### Selecting one of the films with (110) faces by its electron affinity

The aim was to find, among 13 films with (110) faces, a crystal whose electron affinity is 2.876 eV to within 0.100 eV. Each candidate was calculated separately using r2SCAN in VASP. The geometries used here come from an earlier relaxation with PBEsol. From earlier calculations, the band gap is already available for all candidates:

| candidate | crystal structure | film | band gap (eV) |
|---|---|---|---|
| AlSb(110) | – | 9 Å, Sb at the surface | 0.9 |
| SiC(110) | zinc blende | 7.7 Å, H-capped | 2.4 |
| RbKCl2(110) | – | 9 Å, Rb at the surface | 5.2 |
| Si(110) | C2/m | 6.5 Å, H-capped | 2.4 |
| InP(110) | zinc blende | 10.4 Å | 1.3 |
| AgGaS2(110) | I-42d | 4.0 Å | 2.9 |
| Lu2Si2O7(110) | C2/m | 15.9 Å | 4.7 |
| SnO2(110) | I4_1/amd | 7.1 Å | 2.0 |
| Be5Sn5Sb6P4(110) | – | 11 Å, P at the surface | 0.2 |
| AgAsPI(110) | Pmm2 | 5.5 Å | 0.5 |
| GaAs(110) | zinc blende | 4.0 Å | 1.8 |
| Cd2As2SeO6(110) | – | 11 Å, Se at the surface | 2.1 |
| CdGeP2(110) | I-42d | 6.1 Å | 0.8 |

The choice of the next candidate is guided by earlier results for films with (110) faces, in which a larger band gap mostly coincided with a smaller electron affinity. The calculation for AgAsPI(110), the first candidate, gives 4.350 eV. The value is too high. Moving to a larger band gap, the next candidate was SiC(110), with 2.4 eV, and it gave 2.889 eV. This crystal is accordingly the one that was being looked for, and no further candidates need to be examined.